### Locating a required electron affinity among films with (010) faces

With PBE in ABINIT 10.8.3, 10 films with (010) faces are calculated one at a time until an electron affinity within 0.070 eV of 2.929 eV is found.

For each candidate, the band gap is already available from previous calculations, as follows.

| candidate | crystal structure | film | band gap (eV) |
|---|---|---|---|
| Ga3SbP2(010) | Imm2 | 12.2 Å | 0.509 |
| GaAl3N4(010) | Cm | 4.7 Å | 1.777 |
| AlH3(010) | Pnnm | 3.7 Å | 3.281 |
| Ta2O5(010) | Pmmn | 6.6 Å | 1.962 |
| TiSiO4(010) | Pmn2_1 | 9.0 Å | 2.907 |
| AlGaInP3(010) | Cm | 6.0 Å | 0.676 |
| Sc2GeTe3Se(010) | Imm2 | 8.8 Å | 0.536 |
| Si2Ge(010) | Imm2 | 17.7 Å, H-capped | 0.793 |
| Li2ZrO3(010) | C2/c | 13.6 Å | 2.888 |
| AlGa3As2P2(010) | Cm | 4.0 Å | 1.835 |

Earlier work on films with (010) faces shows that a larger band gap is mostly found together with a smaller electron affinity, and this is used to direct the search.

The first candidate is AlGa3As2P2(010), and its electron affinity comes out at 3.672 eV. Too high. Moving to a larger band gap, the search takes TiSiO4(010), whose band gap is 2.907 eV, and obtains 4.679 eV. Against the rule of thumb, TiSiO4(010) lies further from the target than before. The band gap evidently does not decide the matter alone, and the search goes on. Since the value lies above the target, AlH3(010) is chosen for its larger band gap of 3.281 eV. Its result is 2.954 eV. The crystal sought has thus been found, and the search is complete.